Among 12 crystals of three elements, one is sought with a Debye temperature of 367.01 K, within 10.00 K. Since each Debye temperature must be calculated with PET-OMAD-S in UPET, the candidates are taken one by one.

For each candidate, the mean nearest-neighbour distance has already been calculated. These values are collected in the following table.

\begin{tabular}{lrr}
\hline
candidate & structure & mean nearest-neighbour distance (Å) \\
\hline
ZrNbN2 & P-3m1 & 2.22 \\
Hf2Mo3N5 & R-3m & 2.18 \\
Ga4InN5 & R3m & 1.96 \\
Ga2BAs3 & P3m1 & 2.26 \\
Sc2ZnCd & Heusler & 2.95 \\
Al2SbAs & Pmc2\_1 & 2.51 \\
Zr3Ge3N8 & R-3m & 1.98 \\
Si2GeSn3 & I-4m2 & 2.56 \\
MgHgTe2 & P-4m2 & 2.80 \\
Al3InSb4 & P-4m2 & 2.69 \\
Mg2Pd3O8 & P6\_3mc & 1.98 \\
ZrCO4 & I4\_1/amd & 1.52 \\
\hline
\end{tabular}

The choice is guided by earlier results for crystals of three elements, which show that those with a larger mean nearest-neighbour distance mostly have a lower Debye temperature.

For Al3InSb4, taken first, the result is 252.72 K.

The result falls short of the target. The next candidate therefore has a smaller mean nearest-neighbour distance: Al2SbAs (2.51 Å), which gives 307.81 K.

From the last two results, a linear estimate places the target near a mean nearest-neighbour distance of 2.32 Å. Ga2BAs3, with 2.26 Å, is the nearest candidate left and gives 361.65 K.

This agrees with the target of 367.01 K within the tolerance, which identifies the crystal sought after three runs.